The question is what strain along [110] under uniaxial stress brings the mean nearest-neighbour distance of Si (diamond) to 2.3448 Å, give or take 0.0010 Å. It is settled by r2SCAN calculations in VASP. No setting other than -2.4, -1.2, 0, +1.2 and +2.4 % can be run.

First run at 0 %: the result is 2.3555 Å. −2.4 % is tried next because the value so far is too high and stretching a crystal usually moves its atoms apart. The result is 2.3351 Å. The last two runs, joined by a straight line, point to about −1.3 %. The run is made at −1.2 %, the nearest setting, and gives 2.3451 Å. This is close enough, and the search ends.